It was to be determined at which biaxial strain in the (0001) plane the minimum direct gap of Al2SbP (R3m) comes to 0.427 eV within 0.009 eV. Calculations were performed with Quantum ESPRESSO 7.5 at the PBEsol level. Only the settings -1.2, 0, +1.2 and +2.4 % can be used for the runs.

The starting point was +1.2 %, for which 0.348 eV was found. With the value below the target and only one run available, a second point was required. At 0 %, 0.399 eV was obtained. A straight line through the last two runs reaches the target at about -0.7 %. The nearest available setting, -1.2 %, was used next and gave 0.443 eV. No setting reaches the target within the tolerance. The target of 0.427 eV lies between the results for the neighbouring settings -1.2 % and 0 %, but neither result is close enough. The closest is obtained with -1.2 %, at 0.443 eV. A straight line between the two results reaches the target at about -0.8 %.